## Finding a target effective hole mass among crystals of three elements

Which of 11 crystals of three elements has an effective hole mass of 0.30 mₑ, within 0.05 mₑ? The effective hole mass is calculated for one candidate at a time with PBEsol in CP2K. Structures were relaxed beforehand with PBE. For each candidate, the minimum direct gap is known from earlier calculations. The values follow.

| candidate | structure | minimum direct gap (eV) |
|---|---|---|
| Ag3SbS3 | R3c | 1.412 |
| Al6GaP7 | R3m | 1.992 |
| WSnO5 | Pmn2_1 | 1.054 |
| Si5GeN8 | Pm | 4.095 |
| Zn4HgS5 | I-4m2 | 1.006 |
| HfTiS4 | Pc | 0.518 |
| HfSiO4 | C2 | 4.922 |
| Li8HfO6 | R-3 | 5.442 |
| Zr5SnN8 | R-3m | 1.214 |
| LaLuO3 | Pnma | 4.382 |
| MgMn2Se3 | Cmcm | 0.723 |

Among crystals of three elements, those with a larger minimum direct gap mostly have a larger effective hole mass. The search uses this as a guide. Ag3SbS3 is calculated first. It gives 0.53 mₑ. Too high. MgMn2Se3 is chosen next for its smaller minimum direct gap of 0.723 eV. The result is 0.30 mₑ. The search ends with this crystal, after two runs. Its result is within the tolerance.